There are 14 crystals that contain phosphorus. We need one with a quasiparticle mass enhancement of 1.877 within 0.010. Each candidate is run separately with PBEsol+DMFT in w2dynamics. The crystal structures were relaxed beforehand with r2SCAN. DMFT describes the paramagnet at 600 K. Maximum lasting d-shell moment for each candidate, known from earlier calculations:

```
candidate            max. lasting moment of a d shell (μB)
Nb2P3 (P-6m2)                                        0.120
GaPd5P (P4/mmm)                                      0.009
TaWMoP3 (R3)                                         0.110
GaRh5P (P4/mmm)                                      0.122
CaFePF (P4/nmm)                                      0.273
TaVSi2AsP (P4mm)                                     0.094
NbNi4P2 (P4_2/mnm)                                   0.128
TaVSi2P2 (P4mm)                                      0.108
MoP2 (C2/m)                                          0.062
MoP (rock salt)                                      0.344
Nb2V2Si4As3P (I4mm)                                  0.127
Mn2P (I4/mcm)                                        0.748
Mo2P3 (P-6m2)                                        0.054
Ti2V2Si4As3P (I4mm)                                  0.134
```

For crystals that contain phosphorus, earlier results show a trend: those with a larger maximum lasting d-shell moment mostly have a larger quasiparticle mass enhancement. The search uses this.

GaRh5P is calculated first and gives 1.164.

Too low, so we look for a larger maximum lasting d-shell moment. MoP has 0.344 μB. It gives 1.259.

Below target. Next candidate: Mn2P, whose maximum lasting d-shell moment is larger at 0.748 μB. Result: 1.880.

The target was 1.877. This crystal meets it, so the search stops.